### A crystal with a target formation energy from a set of crystals that contain palladium

Among 12 crystals that contain palladium, we search for one with a formation energy of −0.2666 eV/atom, within 0.0200 eV/atom. Candidates are calculated one at a time with PBEsol in VASP.

The table lists the volume per atom of the candidates, taken from earlier calculations.

| candidate | volume per atom (Å³) |
|---|---|
| CoNiPdSi6 (Imm2) | 13.6 |
| Nb2Pd (P4/nmm) | 16.6 |
| FeCoNi5Pd (P4/mmm) | 11.1 |
| Pd8SiPb3 (P-6m2) | 16.8 |
| FeCo2Pd (P4/mmm) | 11.8 |
| PdPtSn2 (Pmn2_1) | 19.1 |
| Fe2Pd5Pt (P4/mmm) | 14.0 |
| MnFeCo3Pd3 (P4mm) | 12.5 |
| Ba3PdO4 (I4/mmm) | 17.6 |
| CuAgPdSn (R3m) | 15.9 |
| FeNi2Pd2Pt (C2) | 13.0 |
| PdPt3Te3Se5 (R3) | 20.9 |

Among crystals that contain palladium, a larger volume per atom has mostly gone with a lower formation energy in earlier results. The search uses this as a guide.

The formation energy of Fe2Pd5Pt, the first candidate, comes out as −0.0992 eV/atom. The result is too high. Next is Nb2Pd, whose volume per atom is larger (16.6 Å³), giving −0.2299 eV/atom. The last two results, joined by a straight line, point to a volume per atom of about 17.3 Å³. The nearest candidate left is Ba3PdO4 (17.6 Å³), which gives −2.1700 eV/atom. A linear estimate from the last two results gives a volume per atom of about 16.6 Å³. The closest remaining candidate, Pd8SiPb3 at 16.8 Å³, yields −0.2767 eV/atom. This crystal satisfies the target within tolerance and is the one sought.